The question addressed here is what biaxial strain in its plane gives InSbTe2Se (single layer) a film height of 6.833 Å, allowing a deviation of 0.007 Å. It is answered by calculations with PBE in GPAW. Runs can be carried out at -1, -0.5, 0, +0.5 and +1 % and at no other settings.

The first run, at +1 %, gives 6.757 Å. The value from the first run, taken at an end of the range, was too low. Since the search cannot go further in that direction, it proceeds to 0 %, where the value is 6.829 Å. The tolerance is satisfied with this run, which concludes the search after two runs.